Setting strain along [001] under uniaxial stress to reach a given volume per atom in KLaHf2O6 (I-42m)

KLaHf2O6 (I-42m): vary strain along [001] under uniaxial stress until the volume per atom is 13.550 Å³ (tolerance 0.010 Å³). Calculated with PBEsol using the unnamed plane-wave code. Runs are available only at -1.5, 0, +1.5 and +3 %.

At +3 %: 13.631 Å³. Because stretching a crystal usually gives it more volume, a value that is too high calls for a step toward 0 %. Run at 0 %: 13.462 Å³. Estimate by straight line: +1.6 %. Next run at +1.5 %: 13.546 Å³. That meets the tolerance. No further runs needed.

The runs so far are listed below in chronological order.

| strain (%) | volume per atom (Å³) |
|---|---|
| 3 | 13.631 |
| 0 | 13.462 |
| 1.5 | 13.546 |